## Finding the biaxial strain in the (001) plane at which HfN (rock salt) reaches a chosen mean nearest-neighbour distance

The aim here is to find the biaxial strain in the (001) plane at which the mean nearest-neighbour distance of HfN (rock salt) reaches 2.2507 Å, within 0.0020 Å. This is done with calculations using PET-OMat-S in UPET 0.3.1. No settings other than -1.5, -1, -0.5 and 0 % can be used in the calculations.

Starting at 0 %, the calculated value is 2.2670 Å. Because stretching a crystal usually moves its atoms apart, and the value at this point is too high, it makes sense to move to -1 %. This run gave 2.2443 Å.

Following a straight line through the last two points, the target should be reached at about -0.72 %. At -0.5 %, the closest setting available, the result is 2.2556 Å. No setting gives a result within the tolerance. The settings -1 % and -0.5 % are next to each other, and the target of 2.2507 Å falls between their results. Of the two, -0.5 % comes closest with 2.2556 Å, and a linear interpolation places the target at roughly -0.72 %.